**Search over biaxial strain in the (100) plane for the target effective hole mass of CsHgSbSe3 (Cmc2_1)**

At what biaxial strain in the (100) plane does the effective hole mass of CsHgSbSe3 (Cmc2_1) reach 0.439 mₑ, within 0.010 mₑ? Calculations with LDA in VASP were used to find out. Calculations are available only at the following settings: -2, -1, 0, +1 and +2 %.

The search begins at +2 %, which gives 0.582 mₑ.

The first run sat at one end of the available settings and its value came out too high. That leaves only the settings on one side, so the next run uses +1 %, which gives 0.492 mₑ.

From the last two runs, a linear estimate places the target at about +0.4 %. At 0 %, the closest available setting, the result is 0.444 mₑ.

The search is finished: the result lies within the tolerance, reached in three runs.

All runs mentioned so far are collected in the following table, in the order they were carried out.

| strain (%) | hole mass (mₑ) |
|---|---|
| 2 | 0.582 |
| 1 | 0.492 |
| 0 | 0.444 |